## A search through crystals of space group Imm2 for a specific effective electron mass

To find which of 11 crystals of space group Imm2 has an effective electron mass of 0.191 mₑ within 0.010 mₑ, I calculated the effective electron mass for one candidate at a time with r2SCAN in the unnamed code. Here are the minimum direct gaps of the candidates, taken from calculations done before:

```
candidate    minimum direct gap (eV)
CdHg2S3                         0.34
Mg2Zn2CdS5                      2.66
ZnCd4Se5                        1.11
Zn3TeSeS                        1.61
Mg5Hg2Te6Se                     1.66
Ga2In3N5                        0.45
Ga2In3As2P3                     0.79
Hf3Ti3N8                        1.21
In2Se2S                         1.24
Mg3SeS2                         3.63
Al2Se2S                         2.75
```

Looking at earlier results for crystals of space group Imm2, the ones with a larger minimum direct gap mostly show a larger effective electron mass, so the minimum direct gap serves as a guide in the choice. First up is Ga2In3N5, with an effective electron mass of 0.061 mₑ. To bring the value up, the next candidate needs a larger minimum direct gap. That is Zn3TeSeS, with 1.61 eV, which gives 0.143 mₑ. Fitting a straight line to the last two results gives a minimum direct gap of about 2.29 eV. The remaining candidate closest to that is Mg2Zn2CdS5 (2.66 eV), and it comes out at 0.235 mₑ. The result is above the target, so I moved to a crystal with a smaller minimum direct gap, namely Mg5Hg2Te6Se (1.66 eV). That gives 0.174 mₑ. So the search ends without a hit. Going by the results so far and the rule that guided the search, the crystal we want should have a minimum direct gap between 1.66 eV and 2.66 eV, but none of the candidates left untried falls in that window. The closest we got was Mg5Hg2Te6Se's, at 0.174 mₑ, after four runs.